### Screening films with (11-20) faces by band gap

The question here is which of 10 films with (11-20) faces has a band gap of 2.9 eV, within 0.1 eV. The band gap is calculated one candidate at a time with AM05 in SIESTA 5.4.2.

From previous calculations, the mean nearest-neighbour distance is known for all of the candidates. These values are collected in the table.

| candidate | crystal structure | film | mean nearest-neighbour distance (Å) |
|---|---|---|---|
| RbLaO2(11-20) | R-3m | 5.6 Å | 2.455 |
| Cd2Si2AsP3(11-20) | – | 8 Å, As at the surface | 2.311 |
| AlN(11-20) | wurtzite | 7.8 Å | 1.849 |
| HgCdTe2(11-20) | P3m1 | 9.2 Å | 2.785 |
| CuPt(11-20) | – | 10 Å, Cu at the surface | 2.571 |
| CdSiP2(11-20) | – | 8 Å, P at the surface | 2.285 |
| SrAlGa(11-20) | – | 11 Å, Al at the surface | 2.831 |
| GaIn2Sb3(11-20) | P3m1 | 9.0 Å | 2.751 |
| CaMg(11-20) | R-3m | 3.7 Å | 3.380 |
| RbLi4La(11-20) | P6/mmm | 7.8 Å | 3.204 |

For films with (11-20) faces, previous calculations suggest that a larger mean nearest-neighbour distance usually goes together with a smaller value of the band gap. The search made use of this trend. CdSiP2(11-20) is calculated first, with a result of 0.5 eV. The value is too low. The next choice is therefore AlN(11-20), which has a smaller mean nearest-neighbour distance of 1.849 Å, and its result is 2.9 eV. The result is within the tolerance, which means this crystal is the answer, found after two runs.